**Minimum direct gap of crystals that contain selenium: screening for a target value**

Target: minimum direct gap of 0.51 eV, within 0.04 eV, among 13 crystals that contain selenium. Method revPBE+D3(BJ), program Quantum ESPRESSO 7.5, one candidate per run. Relaxation of the structures had been done with PBE+D3(BJ) in advance.

For every candidate the mean atomic mass is known beforehand. It is given below.

| candidate | structure | mean atomic mass (u) |
|---|---|---|
| Sn3Se5S | R3 | 87.0 |
| GaIn3Se2S2 | P3m1 | 79.5 |
| HgPbSe2 | R3m | 141.4 |
| InSbSe3 | R3m | 94.7 |
| ZnBeTeSe | Pmm2 | 70.2 |
| Ga4Se3S | P3m1 | 68.5 |
| GaInSe2 | R3m | 85.6 |
| Sb2Se3 | Pnnm | 96.1 |
| InSe | R3m | 96.9 |
| MgPbSeS | P3m1 | 85.6 |
| As2Se3 | P2_1/c | 77.4 |
| SiSn3Se8 | P-3m1 | 84.7 |
| P2Se3 | P2_1/c | 59.8 |

The selection was guided by earlier results for crystals that contain selenium, according to which those with a higher mean atomic mass mostly have a smaller minimum direct gap.

The first candidate is Sn3Se5S. Its minimum direct gap comes out as 0.84 eV.

This is too high, so a crystal with a higher mean atomic mass is taken next: InSe, with 96.9 u. It gives 0.40 eV.

Linear estimate: mean atomic mass about 94.4 u. The closest remaining candidate is InSbSe3, at 94.7 u. Result: 0.52 eV.

This crystal is the one sought, and the search ends here.